At what strain along [001] under uniaxial stress does the band gap of AlIn2N3 (Imm2) reach 1.636 eV, within 0.004 eV? We answer this with calculations using HSE06@PBE in GPAW. Before these calculations, the structures were relaxed with a different method, PBEsol. Only the following settings are available for runs: -3.6, -2.4, -1.2 and 0 %.

A first calculation at 0 % yields 1.576 eV. An initial calculation at the limit of the range gave a value below the target. Only settings in one direction are therefore left, and −2.4 % follows with 1.636 eV. This meets the target: at −2.4 % the value is 1.636 eV, after two runs.